Search over pressure for a target lattice parameter a in Ti2TaNbN4 (P2/m)

At what pressure does the lattice parameter a of Ti2TaNbN4 (P2/m) come to 5.23 Å, within 0.01 Å? To answer this, we ran calculations with PBE in VASP 6.6.1 at a sequence of settings. The set of settings we were able to run comprises 0, 4, 8 and 12 GPa and nothing else.

Our starting point was 0 GPa, where the calculation gave 5.30 Å. Since pressure usually shortens the lattice parameters, and the value found so far was too high, the search shifted to 4 GPa, where the result was 5.28 Å. A straight line through the last two runs reaches the target at about 14.0 GPa. The nearest available setting is 12 GPa, and the run there gave 5.23 Å. Since this is within the tolerance, the search was complete.

The table below lists all runs described so far, in the order in which they were made.

```
pressure (GPa)  a (Å)
0                5.30
4                5.28
12               5.23
```